### Finding the strain along [010] under uniaxial stress at which ZrTaGe2 (Pmm2) has a desired Fermi velocity

To establish the strain along [010] under uniaxial stress at which the Fermi velocity of ZrTaGe2 (Pmm2) equaled 5.37 ×10⁵ m/s to within 0.04 ×10⁵ m/s, a series of PBE calculations was run in FLEUR. Structural relaxation had been performed beforehand with PBEsol. Only the settings -2.4, -1.6, -0.8 and 0 % were available for the calculations.

A first calculation was performed at −2.4 % and yielded 4.72 ×10⁵ m/s. Since the opening run at an outermost setting fell short of the target, the search continued on the one remaining side, with −0.8 %, which yielded 5.38 ×10⁵ m/s. This met the target of 5.37 ×10⁵ m/s within the tolerance, completing the search after two runs. Interpolating between the runs gave about −0.824 % as the setting for exactly 5.37 ×10⁵ m/s.